Which of the 9 crystals of space group I-42m has a formation energy of −3.122 eV/atom, give or take 0.020 eV/atom? I checked one candidate at a time with LDA calculations in VASP. For each candidate, the mean nearest-neighbour distance is known from previous calculations:

| candidate | mean nearest-neighbour distance (Å) |
|---|---|
| NaAg2BiS4 | 2.49 |
| NbGa4Fe2WGe4 | 2.50 |
| NaAg2SbS4 | 2.44 |
| CaTi2PbO6 | 2.05 |
| NaAg2PS4 | 2.24 |
| Li3PSe4 | 2.32 |
| Cu2HgSnSe4 | 2.43 |
| NaAg2AsS4 | 2.33 |
| AlGa6InAs8 | 2.45 |

Earlier results for crystals of space group I-42m show that those with a larger mean nearest-neighbour distance mostly have a higher formation energy as well, so I used that to guide the choice.

1. First up was NbGa4Fe2WGe4, with a result of −0.068 eV/atom.
2. That is too high, so the next candidate needed a smaller mean nearest-neighbour distance: CaTi2PbO6, with 2.05 Å. It gave −3.117 eV/atom.

That matches the target of −3.122 eV/atom, so the search among the crystals ended here after two runs.